At which pressure does the lattice parameter a of Ti8CN3 (P2/m) attain 4.94 Å, within a tolerance of 0.01 Å? This question is addressed by r2SCAN calculations in VASP. The set of settings at which runs were possible comprises 0, 3, 6, 9 and 12 GPa and no others.

At 6 GPa, the first result is 4.92 Å. The value obtained so far is too low. Since pressure usually shortens the lattice parameters, the next run used 0 GPa, which gave 4.97 Å. A linear estimate from the last two runs gives about 3.6 GPa. The nearest setting that can be used is 3 GPa, yielding 4.94 Å. The result agrees with the target of 4.94 Å within the tolerance, which concludes the search.